We search 11 crystals that contain zirconium for a longitudinal speed of sound of 4.688 km/s within 0.100 km/s, calculating each candidate separately with SevenNet-0 in SevenNet 0.13.0. Each candidate already has a volume per atom from earlier calculations. The table collects these values.

| candidate | volume per atom (Å³) |
|---|---|
| ZrCoNiSi2 (I-4m2) | 13.7 |
| ZrGeO4 (Pmmm) | 11.7 |
| Sr2ZrHfO6 (P4mm) | 14.6 |
| Y3ScZrHfO10 (Cm) | 15.4 |
| Zr2TiSiO8 (I-4) | 10.6 |
| Zr2SN (P4/mmm) | 14.9 |
| BaZr2SnO6 (Pmm2) | 15.4 |
| ZrTaSi2Ge2 (C2) | 16.4 |
| ZrVN2 (P4/mmm) | 10.8 |
| Zr2HfSi3O12 (P2) | 16.5 |
| Zr3HfMn8 (P3m1) | 14.4 |

This trend holds for crystals that contain zirconium in earlier results: as the volume per atom gets larger, the longitudinal speed of sound mostly gets lower. It guides which candidate comes next.

First, we calculate ZrCoNiSi2 and obtain 6.061 km/s.

That is too high, so the next candidate has a larger volume per atom: ZrTaSi2Ge2, at 16.4 Å³. It gives 5.139 km/s.

Since the value is too high, we move to a larger volume per atom and calculate Zr2HfSi3O12 (16.5 Å³), which yields 4.747 km/s.

This is the crystal the search looks for, so the search stops.